**Control of lattice parameter c in Co4Si3Ge (R3) by pressure**

Problem: determine the pressure that gives Co4Si3Ge (R3) a lattice parameter c of 7.6619 Å ± 0.0030 Å. Method: PET-OMAD-S, as run in UPET. Only the settings 0, 1.5, 3 and 4.5 GPa can be computed.

The search starts at 4.5 GPa. The result there is 7.6477 Å. The current value is too low, and pressure usually shortens the lattice parameters. Accordingly, 1.5 GPa is chosen next. It gives 7.6806 Å. A straight line through the last two points puts the target near 3.2 GPa. We run at 3 GPa, the nearest available setting, and obtain 7.6638 Å. This meets the target of 7.6619 Å within the tolerance. The search is complete.

All runs described above are collected in the following table in the order of execution.

```json
[
  {"pressure (GPa)": 4.5, "c (Å)": 7.6477},
  {"pressure (GPa)": 1.5, "c (Å)": 7.6806},
  {"pressure (GPa)": 3, "c (Å)": 7.6638}
]
```